We search among 12 crystals that contain strontium for one with a band gap of 2.08 eV. A difference of 0.10 eV is allowed. Each candidate is calculated in turn with RPBE in GPAW. The structures used here come from an earlier relaxation with PBEsol. Each candidate's mean atomic mass is known in advance. It is listed below.

| candidate | mean atomic mass (u) |
|---|---|
| Sr2RuSnO6 (I4/m) | 49.1 |
| SrMnSbF (P4/nmm) | 70.8 |
| SrAg2Si2 (I4/mmm) | 71.9 |
| Sr2HfSnO6 (I4/m) | 56.8 |
| SrPd2As2 (Fmmm) | 90.1 |
| Sr2ZrHfO6 (Amm2) | 54.1 |
| SrTiO3 (I4/mcm) | 36.7 |
| Sr2HfSnO6 (P4/mmm) | 56.8 |
| Sr2TiPbO6 (Fm-3m) | 52.6 |
| Sr2TiVTe6 (P-3m1) | 104.0 |
| Sr2TiMoTe6 (P-3m1) | 108.5 |
| Sr2TiI2N2 (I4/mmm) | 72.1 |

Earlier results for crystals that contain strontium show a pattern. Those with a higher mean atomic mass mostly have a smaller band gap. We use this to choose the next candidate. The first candidate is Sr2TiVTe6. Its band gap comes out as 0.00 eV. Too low. We need a lower mean atomic mass, so we take SrAg2Si2 (71.9 u). It gives 0.00 eV. This is too low. So we pick a crystal with a lower mean atomic mass: SrTiO3, with 36.7 u. It gives 2.05 eV. This crystal meets the target of 2.08 eV. The search ends after three runs.